# Target Debye temperature for BaS (rock salt): a search over pressure

Question: what pressure gives BaS (rock salt) a Debye temperature of 264.97 K, within 0.90 K? The runs below use PBEsol as implemented in Quantum ESPRESSO 7.5. I can run calculations only at the following settings: 0, 2, 4 and 6 GPa.

Starting at 0 GPa, I get 255.83 K. My first run used the setting at one end of the range, and its result came out too low. That leaves only settings on one side, so I ran 4 GPa next, which gives 267.01 K. With the target between the values at 0 GPa and 4 GPa, I choose 2 GPa next. The result is 262.41 K. I found no setting that works. The target of 264.97 K lies between the results for 2 GPa and 4 GPa, which are neighbours in the list, yet both miss the tolerance. Closest: 4 GPa, with 267.01 K. Linear interpolation puts the target near 3.1 GPa.